# The strain along [100] under uniaxial stress at which Hf2Ti2CN (Pm) reaches a given density

Using PBE in VASP, we look for the strain along [100] under uniaxial stress that gives Hf2Ti2CN (Pm) a density of 9.235 g/cm³, within 0.005 g/cm³. For this question the available settings are -3, -2, -1 and 0 %, and the answer must be drawn from among them.

The search starts at −3 %, where the calculation gives 9.303 g/cm³. It helps here to recall that stretching a crystal usually lowers its density. The value obtained so far is too high, so the next run uses −2 %, on the side this indicates, and yields 9.268 g/cm³. Drawing a straight line through the last two results, we expect the target at about −1.1 %. The closest setting we can use is −1 %. It gives 9.234 g/cm³. This lies within the tolerance of the target, so the search ends after three runs.